At which share of Ge replaced by Li does the film height of Ge2TeSe (sheet) reach 2.838 Å, within 0.010 Å? We answer this with PBEsol calculations in GPAW. We can only run the calculation at 0, 5.56, 12.5 and 25 %. No other settings are available.

Our first calculation is at 25 %. It yields 3.091 Å. The first setting lies at the end of the range. Its value is too high. So the search continues on the one side that is left, with 12.5 %. This gives 3.090 Å. This is closer, but still short of the target. The next run is at 5.56 %, further on. The result is 3.064 Å. We moved the right way but not far enough. At 0 % we get 2.842 Å. The value matches 2.838 Å within the tolerance, and no further run is needed.

The next table gives every run from this text, from first to last.

```
share replaced (%)  height (Å)
25                       3.091
12.5                     3.090
5.56                     3.064
0                        2.842
```